We search among 16 crystals of space group R3m that contain phosphorus for one with a lattice parameter a of 3.8871 Å. A difference of 0.0100 Å is allowed. Each candidate is calculated in turn with PET-MAD-S 1.6+D3(BJ) in UPET. The table gives the known mean atomic mass of each candidate.

```
candidate	mean atomic mass (u)
Zn2PI	72.2
AlInAsP	61.9
B7Sb4P3	46.8
Ga2AsP	61.3
Ga8As5P3	64.1
In8As5P3	86.6
Al5AsP4	33.4
Al2AsP	40.0
Ga7Sb4P3	76.3
Al8As5P3	42.7
Al3GaAsP3	39.8
Ga5SbAs2P2	68.2
AgBiPCl	95.8
AlInP2	50.9
LuAgPF	83.2
Ga5AsP4	54.7
```

For crystals of space group R3m that contain phosphorus, earlier results link mean atomic mass and lattice parameter a. Where the mean atomic mass is higher, the lattice parameter a is mostly larger too. This helps us pick candidates.

The search begins with AlInAsP, which gives 4.0644 Å. The result is too high. A crystal with a lower mean atomic mass should help. We choose Al2AsP, at 40.0 u, and get 3.9244 Å. Linear estimate puts the mean atomic mass at about 34.2 u, so Al5AsP4 (33.4 u) is next. It gives 3.8813 Å. So this is the crystal we were looking for.